Here the strain along [001] under uniaxial stress is varied until the density of Ta4VCN4 (Cm) comes to 13.378 g/cm³, allowing 0.020 g/cm³ either way. Each run is an r2SCAN calculation in VASP. Runs can be set up at -3, -1.5, 0, +1.5 and +3 %, but not at any setting other than these.

I started at 0 %, which gives 13.263 g/cm³. So far the result is too low, and because stretching a crystal usually lowers its density, the search moves to -3 %. That run gives 13.463 g/cm³.

From a straight line through the two most recent results, the target should be at about -1.7 %. The run at -1.5 %, as close as possible to that, gives 13.365 g/cm³. This result is close enough to 13.378 g/cm³, and the search ends after three runs.